**Setting the biaxial strain in the (0001) plane to reach a chosen volume per atom in SnSeS (P3m1)**

The task is to set the biaxial strain in the (0001) plane so that the volume per atom of SnSeS (P3m1) is 23.25 Å³, give or take 0.03 Å³. We use LDA calculations in GPAW. The runs are limited to -1.5, -0.75, 0, +0.75 and +1.5 %.

At 0 %, the first run gives 23.00 Å³.

It is known that stretching a crystal usually gives it more volume. The current value is too low, so the next setting was +0.75 %. This run gave 23.13 Å³.

A linear estimate from the last two runs gives about +1.44 %. The closest setting we have is +1.5 %. The run there gives 23.24 Å³.

This result is within the tolerance. The search took three runs in total.